**Searching crystals of space group F-43m for a given heat capacity at 300 K**

Target: heat capacity at 300 K equal to 23.15 J/(K·mol of atoms) within 0.10 J/(K·mol of atoms), among 10 crystals of space group F-43m. Method PET-OMAD-S, code UPET, one candidate per run.

Earlier calculations give the following mean nearest-neighbour distances for the candidates:

\begin{tabular}{lr}
\hline
candidate & mean nearest-neighbour distance (Å) \\
\hline
Li2InAu & 2.79 \\
Na2LiPb & 3.18 \\
Li2InPd & 2.73 \\
Li2AuSn & 2.79 \\
Na2CdPb & 3.18 \\
Li2InPt & 2.73 \\
Na2AuSn & 3.00 \\
LiMgPdSn & 2.78 \\
Li2PtSb & 2.72 \\
Li2AgGe & 2.68 \\
\hline
\end{tabular}

Among crystals of space group F-43m, a larger mean nearest-neighbour distance has mostly gone with a higher heat capacity at 300 K in earlier results, so the search uses that. First candidate: Li2PtSb, with a heat capacity at 300 K of 23.04 J/(K·mol of atoms). Below target, so the next candidate has a larger mean nearest-neighbour distance: Li2InPd at 2.73 Å. It gives 23.07 J/(K·mol of atoms). That is close enough to 23.15 J/(K·mol of atoms) to be within the tolerance, so this crystal is the one sought.